Finding the biaxial strain in the (001) plane at which Ta3VO8 (P2/m) reaches a given mean nearest-neighbour distance

The mean nearest-neighbour distance of Ta3VO8 (P2/m) depends on the biaxial strain in the (001) plane. We seek the setting that gives 1.994 Å, within 0.001 Å, using calculations with PBE in VASP 6.6.1. The admissible settings for a run are -2, -1, 0, +1 and +2 %. No other values can be treated.

Starting at 0 %, we obtain 1.992 Å. We know from physics that stretching a crystal usually moves its atoms apart. With the present value too low, the appropriate next setting is +2 %, and the calculation there gives 1.996 Å. Drawing a straight line through the two most recent points, we expect the target at roughly +1.0 %. The closest setting we can use is +1 %. It gives 1.994 Å. This value is close enough to 1.994 Å, and the search is complete after three runs.